## How the electron affinity of Si (diamond) responds to thickness of a hydrogen-capped film with (001) faces

The aim is to find the thickness of a hydrogen-capped film with (001) faces at which the electron affinity of Si (diamond) reaches 3.55 eV, within 0.03 eV. Calculations with HSE06@PBE in GPAW 26.7.0 answer this. Before these calculations, all structures had been relaxed with PBEsol. Runs were possible only at the settings 5.4, 10.9, 16.3 and 21.7 Å.

Run one is at 16.3 Å, with a result of 3.67 eV. The target is lower than this. A second point at 10.9 Å is taken to find the direction. It returns 3.54 eV. This value meets the target of 3.55 eV within the tolerance. The search is complete.